The aim is to find the pressure at which the volume per atom of HfSn3SeS7 (P3m1) reaches 21.35 Å³, within 0.10 Å³. This is determined by calculations with SevenNet-0+D3(BJ) in SevenNet 0.13.0. Calculations are available only at the following settings: 0, 1.5, 3, 4.5 and 6 GPa.

Starting at 4.5 GPa, the calculation returns 20.31 Å³. It is known that pressure lowers the volume per atom. As the value was too low, the search moved to 3 GPa, and the result was 20.77 Å³.

The linear estimate from the last two runs is about 1.1 GPa. The run is made at 1.5 GPa, the nearest available setting, and gives 21.37 Å³. This lies within the tolerance of the target value, and the search ends here.